## Searching crystals of space group Cmmm for a wanted density of states near the Fermi level

In this exercise, the density of states near the Fermi level of 11 crystals of space group Cmmm is calculated one at a time with AM05 in VASP until one comes within 0.02 states/eV per atom of 0.98 states/eV per atom. Structures were not relaxed with the method used here but earlier, with r2SCAN.

Known in advance is the mean atomic mass of each candidate, as listed here:

```json
[
  {"candidate": "IrRuO4", "mean atomic mass (u)": 59.55},
  {"candidate": "NbMo", "mean atomic mass (u)": 94.43},
  {"candidate": "Cu3Ir", "mean atomic mass (u)": 95.71},
  {"candidate": "VIrO4", "mean atomic mass (u)": 51.19},
  {"candidate": "Co2WMo", "mean atomic mass (u)": 99.41},
  {"candidate": "NbW", "mean atomic mass (u)": 138.37},
  {"candidate": "TaNb", "mean atomic mass (u)": 136.93},
  {"candidate": "IrWO4", "mean atomic mass (u)": 73.34},
  {"candidate": "TaCo2Mo", "mean atomic mass (u)": 98.69},
  {"candidate": "Ta2S5", "mean atomic mass (u)": 74.60},
  {"candidate": "Nb4CN3", "mean atomic mass (u)": 53.21}
]
```

Earlier results for crystals of space group Cmmm show that those with a higher mean atomic mass mostly have a higher density of states near the Fermi level, and this guides the choice.

First, Cu3Ir is calculated, giving 0.56 states/eV per atom. That is too low, so the next candidate should have a higher mean atomic mass: TaNb, with 136.93 u. It gives 1.43 states/eV per atom. The result is too high, so the search moves to a lower mean atomic mass. For TaCo2Mo, with 98.69 u, the value is 0.97 states/eV per atom. That is within the tolerance, so this crystal is the answer, found after three runs.